15 crystals that contain cadmium. Looking for a minimum direct gap of 2.9 eV (within 0.1 eV). One calculation per candidate, mBJ in VASP. Structures were relaxed beforehand with a different method, PBEsol.

Known mean atomic mass for each candidate:

| candidate | mean atomic mass (u) |
|---|---|
| Zn3CdS4 (P3m1) | 55 |
| Mg2Zn3CdSe6 (P3m1) | 69 |
| CdS (zinc blende) | 72 |
| MgZnCd2S4 (P3m1) | 55 |
| CdCN2 (R-3m) | 38 |
| MgCdC2O6 (R-3) | 26 |
| Cd2PI (R3m) | 96 |
| ZnBe2Cd3Te6 (P1) | 99 |
| Mg6Cd2Se3S5 (P3m1) | 48 |
| VInCd2O6 (C2/m) | 49 |
| Mg2Zn3CdO6 (P3m1) | 38 |
| CsCdP3O6 (R3) | 39 |
| Cd2SeS (R3m) | 84 |
| CdSb2O6 (P-31m) | 50 |
| Mg2Zn3CdS6 (P3m1) | 46 |

Among crystals that contain cadmium, earlier results link a higher mean atomic mass to a smaller minimum direct gap in most cases. The choice follows this.

Began with Mg2Zn3CdSe6, which gives 2.5 eV.

Under target, so lower mean atomic mass next. Candidate MgZnCd2S4, mean atomic mass 55 u. Result: 2.9 eV.

So this crystal meets the target of 2.9 eV. Search finished after two runs.